### Screening crystals that contain oxygen for a target mean nearest-neighbour distance

The aim was to identify, among 9 crystals that contain oxygen, a crystal whose mean nearest-neighbour distance is 2.20 Å to within 0.02 Å, with each candidate calculated in turn by rSCAN in GPAW.

The table below gives the known mean atomic mass for all candidates.

| candidate | mean atomic mass (u) |
|---|---|
| CaHfO3 (cubic perovskite) | 53.3 |
| SrTiO3 (cubic perovskite) | 36.7 |
| CaTiO3 (cubic perovskite) | 27.2 |
| ZnO (rock salt) | 40.7 |
| CuH4Cl2O2 (C2/m) | 18.9 |
| BaTiO3 (cubic perovskite) | 46.6 |
| Sc6In2O (Fm-3m) | 57.3 |
| TiO2 (P4_2/mnm) | 26.6 |
| LuAl2GaO6 (Cm) | 39.5 |

Among crystals that contain oxygen, a higher mean atomic mass has mostly gone with a larger mean nearest-neighbour distance in earlier results, and the choice of candidates is guided by this.

We began with ZnO, whose mean nearest-neighbour distance comes out as 2.13 Å.

As the result is too low, BaTiO3 was taken next because of its higher mean atomic mass, 46.6 u, and it gives 2.17 Å.

A linear estimate from the last two results places the target near a mean atomic mass of 51.0 u. The closest remaining candidate is CaHfO3, with 53.3 u. It gives 2.21 Å.

This crystal is therefore the one that was looked for, and the search ends after three runs.